**Tuning the Fermi velocity of NiRuSi2 (P4/mmm) by pressure**

For NiRuSi2 (P4/mmm), at which pressure does the Fermi velocity come to 4.973 ×10⁵ m/s within 0.009 ×10⁵ m/s? This is settled by PW91 calculations in FLEUR. These runs used structures relaxed previously with PBEsol. For reference, the available settings are 0, 1.5, 3 and 6 GPa, and no others.

A first calculation at 0 GPa comes out at 4.798 ×10⁵ m/s.

As the opening run used the end-most setting and the result was too low, the search can only go one way from here. 3 GPa gave 4.873 ×10⁵ m/s.

The last two runs, joined by a straight line, point to roughly 7.0 GPa. Running at 6 GPa, the nearest available, gives 4.970 ×10⁵ m/s.

This meets the target of 4.973 ×10⁵ m/s to within the tolerance, and the search ends.